This entry searches 12 crystals that contain sulfur for one with a mean nearest-neighbour distance of 2.092 Å, within 0.010 Å. Each candidate is calculated in turn with PET-MAD-S 1.6 in UPET 0.3.1. Below is the mean atomic mass of each candidate, known beforehand.

| candidate | structure | mean atomic mass (u) |
|---|---|---|
| Zn2GaCuS4 | I-42m | 49.0 |
| VWCS | R3m | 69.7 |
| VS2 | rutile | 38.4 |
| TiMo2SnS8 | C2/m | 51.2 |
| Y2GaInS6 | P-6m2 | 55.5 |
| SiS2 | Fd-3m | 30.7 |
| ZnSnPb3S5 | I4mm | 96.6 |
| ZnCdSeS | R3m | 72.2 |
| GaBiTeS2 | Imm2 | 94.1 |
| Mg5Se2S3 | Cm | 37.6 |
| Sn2Sb2Te3S2 | Cm | 103.1 |
| ZnCdHgS3 | P3m1 | 79.1 |

As a guide, earlier results show that crystals that contain sulfur with a higher mean atomic mass mostly have a larger mean nearest-neighbour distance. First up is ZnCdHgS3, with a result of 2.440 Å. Too high. Moving to a lower mean atomic mass, the next choice is Mg5Se2S3 (37.6 u), which yields 2.477 Å. With Mg5Se2S3, the result went the wrong way. The mean atomic mass alone does not decide the outcome, and the search carries on. Since the result is above the target, a crystal with a lower mean atomic mass comes next. SiS2, at 30.7 u, gives 2.098 Å. That matches 2.092 Å within the tolerance, so this crystal is the one sought, found after three runs.